### A search among crystals of space group R-3m for a chosen minimum direct gap

The question was which of 14 crystals of space group R-3m had a minimum direct gap of 3.98 eV, within 0.20 eV. The minimum direct gap was calculated with HSE06@PBE in GPAW, one candidate at a time. Relaxation of the crystal structures had been carried out earlier, with r2SCAN. Already known for all candidates was the mean atomic mass, as shown in the following table.

```
candidate,mean atomic mass (u)
Ba2CaB2O6,39.3
Cs2O,93.9
TlBiTe2,167.1
MgGeO2,32.2
RbPt2S3,95.3
GeSnTe2,111.6
Pb2SeS,131.4
KPt2S3,87.6
Cs2LiInCl6,60.0
HfSnO4,60.2
KBiS2,78.0
GeSnO4,42.6
KInS2,54.5
Ga4Cl7,47.9
```

Earlier results for crystals of space group R-3m had shown that those with a higher mean atomic mass mostly had a smaller minimum direct gap, and this guided the choice.

The first candidate was KBiS2, whose minimum direct gap came out at 2.45 eV. As the value was below the target, GeSnO4 was calculated next, having a lower mean atomic mass, 42.6 u. It gave 3.97 eV. The crystal examined last was accordingly the one being looked for.